**Matching a target maximum atomic spin moment within crystals that contain palladium**

A maximum atomic spin moment of 3.42 μB, within 0.09 μB, is sought among 9 crystals that contain palladium. The maximum atomic spin moment of each candidate is obtained separately from a PBEsol+SOC calculation in VASP. Before these calculations, each structure was relaxed with PBEsol. Values of the density of states near the Fermi level from earlier calculations are available for all candidates and are shown below.

```json
[
  {"candidate": "Mn4Co3Pd", "structure": "P4/mmm", "DOS within 0.2 eV of the Fermi level (states/eV per atom)": 0.78},
  {"candidate": "MnInPd2", "structure": "Heusler", "DOS within 0.2 eV of the Fermi level (states/eV per atom)": 0.47},
  {"candidate": "CoPdPtRu", "structure": "Pmmm", "DOS within 0.2 eV of the Fermi level (states/eV per atom)": 1.51},
  {"candidate": "Mn2PdPt", "structure": "Pmmm", "DOS within 0.2 eV of the Fermi level (states/eV per atom)": 0.49},
  {"candidate": "CoCuPdPt", "structure": "Pmmm", "DOS within 0.2 eV of the Fermi level (states/eV per atom)": 1.34},
  {"candidate": "CoPd", "structure": "Pmma", "DOS within 0.2 eV of the Fermi level (states/eV per atom)": 1.10},
  {"candidate": "FeCo2Pd", "structure": "P4/mmm", "DOS within 0.2 eV of the Fermi level (states/eV per atom)": 0.91},
  {"candidate": "CoPd", "structure": "R-3m", "DOS within 0.2 eV of the Fermi level (states/eV per atom)": 1.09},
  {"candidate": "VPd3", "structure": "I4/mmm", "DOS within 0.2 eV of the Fermi level (states/eV per atom)": 0.84}
]
```

For crystals that contain palladium, earlier calculations indicate that where the density of states near the Fermi level is higher, the maximum atomic spin moment is mostly smaller. This trend steers the search. The search opens with CoPdPtRu, for which the result is 1.56 μB. To bring the result up, a crystal with a lower density of states near the Fermi level is needed, and FeCo2Pd, with a density of states near the Fermi level of 0.91 states/eV per atom, gives 2.76 μB. By a linear estimate from the last two results, the target corresponds to a density of states near the Fermi level near 0.58 states/eV per atom. The closest remaining candidate is Mn2PdPt (0.49 states/eV per atom), which yields 3.81 μB. Since the result lies above the target, the next candidate should have a higher density of states near the Fermi level. The crystal Mn4Co3Pd, with 0.78 states/eV per atom, gives 3.38 μB. The value is close enough to the target of 3.42 μB, so the search ends with this crystal.